At what biaxial strain in the (001) plane is the density of Ta2O5 (C2/c) equal to 8.68 g/cm³, within 0.01 g/cm³? r2SCAN calculations in VASP give the answer. The available settings are 0, +0.5, +1 and +1.5 %, and no others can be run.

The first run, at +1 %, gives 8.61 g/cm³. 0 % comes next, because stretching a crystal usually lowers its density and the value so far is too low. It gives 8.71 g/cm³.

A linear estimate from the last two runs puts the target near +0.30 %. The closest setting, +0.5 %, gives 8.66 g/cm³. No setting meets the target. 0 % and +0.5 % are neighbours, and the target lies between their results, but neither is within the tolerance. The closest is +0.5 %, with 8.66 g/cm³. A straight line between the two results reaches 8.68 g/cm³ at about +0.30 %.

The runs, in the order in which they were carried out, are as follows.

```
strain (%)  density (g/cm³)
1                      8.61
0                      8.71
0.5                    8.66
```